The aim here is to find the share of Zr replaced by Ti at which the product of resistivity and mean free path of ZrC (rock salt) comes to 31.7 ×10⁻¹⁶ Ω m², within 0.4 ×10⁻¹⁶ Ω m². Each step is a PBE calculation run in VASP 6.6.1. Since calculations could be done at 0, 33.3, 66.7 and 100 % only, the question must be answered among these values.

We begin at 33.3 % and obtain 28.9 ×10⁻¹⁶ Ω m². This is too low, and a single run does not tell us which way to move, so a second run is made at 0 %. It gives 31.9 ×10⁻¹⁶ Ω m². Since this is within the tolerance of the target value, the search is complete after two runs. Interpolation between the calculated points puts the setting for exactly 31.7 ×10⁻¹⁶ Ω m² at about 2.2 %.